Using PBE in the unnamed code, we calculated the Young's modulus of one candidate at a time, looking among 10 crystals that contain cadmium for a value of 44 GPa within 3 GPa. Earlier calculations had given the mean nearest-neighbour distance for every candidate. These values are collected in the following table.

\begin{tabular}{lr}
\hline
candidate & mean nearest-neighbour distance (Å) \\
\hline
TiCd2O4 (Pbam) & 2.070 \\
Mg2Zn3CdO6 (P31m) & 2.004 \\
CdHgTeSe (P3m1) & 2.750 \\
CdO (P6\_3mc) & 2.222 \\
Cd2SeS (P4/mmm) & 2.810 \\
Cd4Te2SeS (P2/m) & 2.886 \\
Mg2Zn3CdSe3S3 (P31m) & 2.463 \\
Mg2ZnCdO4 (Cm) & 2.016 \\
CdHgS2 (Pmn2\_1) & 2.573 \\
Cd3Hg2Se2S3 (R3m) & 2.599 \\
\hline
\end{tabular}

Earlier data on crystals that contain cadmium showed a larger mean nearest-neighbour distance mostly paired with a lower Young's modulus. The next candidate was chosen with this in mind.

The search started with Mg2ZnCdO4. Its Young's modulus was 96 GPa.

The last value exceeded the target, so Cd3Hg2Se2S3, with its larger mean nearest-neighbour distance of 2.599 Å, was calculated next, giving 42 GPa.

This crystal fell within the tolerance, so the search was complete after two runs.